### Search over number of layers for a target band gap of MoSe2 (P6_3/mmc)

Using LDA+SOC in GPAW, I searched for the number of layers at which MoSe2 (P6_3/mmc) has a band gap of 0.78 eV, within 0.03 eV. The structures used here were relaxed beforehand with PBE+D3(BJ). Only the settings 1, 2, 3 and 4 layers are open to calculation here.

The first run, at 2 layers, gives 1.04 eV. The value is too high. With a single run the direction is not yet clear, so I tried 4 layers next, which gives 0.79 eV. The result meets the target of 0.78 eV within the tolerance, so the search ends after two runs.